Aim: find the thickness of a hydrogen-capped film with (001) faces at which SiGe2 (Cmcm) has a minimum direct gap of 0.349 eV, within 0.030 eV. Calculations with PBE in VASP. Settings that can be run are limited to 6.6, 9.9, 13.1 and 16.4 Å.

At 9.9 Å the first run gives 0.496 eV. Above target. To find the direction, a second run at 6.6 Å: 0.787 eV. The value moved away from the target, so the next run is at 13.1 Å, on the opposite side. It gives 0.354 eV. That meets the target 0.349 eV within tolerance. Search stopped after three runs.

Runs, in chronological order:

```
thickness (Å)  minimum direct gap (eV)
9.9                              0.496
6.6                              0.787
13.1                             0.354
```